Searching crystals that contain nickel for a wanted density

Among 13 crystals that contain nickel, we looked for one with a density of 7.870 g/cm³, within 0.200 g/cm³. The density was calculated with PBE in VASP, candidate by candidate. We already had the mean atomic mass of all candidates. Here it is.

```
candidate	structure	mean atomic mass (u)
NiPdPt6Si8	Pm	97.52
Ni3IrGe4	P2_1/m	82.35
AlGaNi2	Heusler	53.52
CoNi2PtSi2Ge2	Pm	71.60
AlNi6Si	P4/mmm	50.90
NdCoNi2B4	Pm	45.47
NiRh3	Cu3Au type	91.86
Ni7Pd	Pmmm	64.66
CeNi4Sn	Cmmm	82.27
La2Ga4FeNi	Amm2	83.91
VNiF	R3m	42.88
Ni3IrSi4	Pm	60.08
Ni3PtSi8	P4/mmm	49.65
```

Among crystals that contain nickel, a higher mean atomic mass had mostly gone with a higher density in earlier results. We used this to choose.

We started with CoNi2PtSi2Ge2. It gave 8.694 g/cm³. The result was above the target. We chose Ni7Pd, whose mean atomic mass was lower at 64.66 u. It gave 9.335 g/cm³. This time the rule of thumb failed. Ni7Pd was further from the target. So mean atomic mass was not all that counted, and we continued. To bring the value down, Ni3PtSi8 is taken next, with a lower mean atomic mass of 49.65 u. It gives 5.809 g/cm³. From the last two results, a straight line pointed to a mean atomic mass near 58.42 u. We took Ni3IrSi4, whose mean atomic mass was 60.08 u. It gave 7.739 g/cm³. This was the crystal we were looking for. The search stopped.